Screening point defects in crystals that contain silicon for a specified substitution energy

Find, among 11 point defects in crystals that contain silicon, one with a substitution energy of 4.57 eV within 0.20 eV. Each candidate is calculated in turn with PBE in VASP. Below, change in volume per atom for each candidate, taken from earlier calculations.

\begin{tabular}{lrrr}
\hline
candidate & crystal structure & defect & change in volume (\%) \\
\hline
CdSiAs2 & I-42d & Cu-doped, cell of 32 atoms & -1.9 \\
TiSi2 & Cmcm & Ta-doped, cell of 30 atoms & 0.4 \\
NbNiSi & half-Heusler & Hf-doped, cell of 24 atoms & 0.7 \\
TiNbSi2 & Immm & Mo-doped, cell of 32 atoms & -0.7 \\
ScNbSi2O8 & I-4m2 & Ga-doped, cell of 36 atoms & 2.1 \\
SiGe & P-3m1 & B-doped, −1.2\% biaxial strain in the (0001) plane, cell of 32 atoms & -0.9 \\
CoNi2RuSi8 & Cmmm & Ag-doped, cell of 24 atoms & 4.0 \\
Si3Sn & R3 & Al-doped, cell of 24 atoms & -1.6 \\
MnSiN2 & Pna2\_1 & Ga-doped, cell of 32 atoms & 0.9 \\
MgHgPtSi & P6\_3mc & Ag-doped, cell of 32 atoms & -1.1 \\
CdSiN2 & R3m & Cu-doped, cell of 28 atoms & -1.4 \\
\hline
\end{tabular}

Earlier results for point defects in crystals that contain silicon show that a larger change in volume per atom mostly goes with a higher substitution energy. This guides the choice.

The first candidate is Mo-doped TiNbSi2, with a substitution energy of 0.42 eV.

Since the value is too low, Ga-doped ScNbSi2O8 follows, its change in volume per atom being larger at 2.1 %. It yields 5.36 eV.

The result is above the target, so we move to a smaller change in volume per atom and take Ga-doped MnSiN2, at 0.9 %. Result: 2.44 eV.

After three runs, the search for 4.57 eV stops without a match. The results and the search rule require a change in volume per atom between 0.9 % and 2.1 %, and none of the remaining candidates lies in that interval. The nearest value found was 5.36 eV, for Ga-doped ScNbSi2O8.